The question addressed here is at which pressure the lattice parameter a of CaCu2Si2 (I4/mmm) comes to 3.8814 Å, allowing a deviation of 0.0050 Å. Calculations with LDA, run in VASP 6.6.1, are used to answer it. Because runs are possible only at 0, 2, 4, 6 and 8 GPa, any setting outside this list lies beyond what the data set can address.

A first calculation at 0 GPa returns 3.9734 Å. The value so far was too high, and since pressure usually shortens the lattice parameters, the search moved to 2 GPa, which gave 3.9469 Å. That step moved toward the target without reaching it. Going further in the same direction, the run at 6 GPa gives 3.8998 Å. According to a linear estimate based on the last two runs, the target is reached at about 7.6 GPa. The nearest available setting is 8 GPa, where the result is 3.8782 Å. This meets the target of 3.8814 Å within the tolerance, and the search stopped after four runs in total.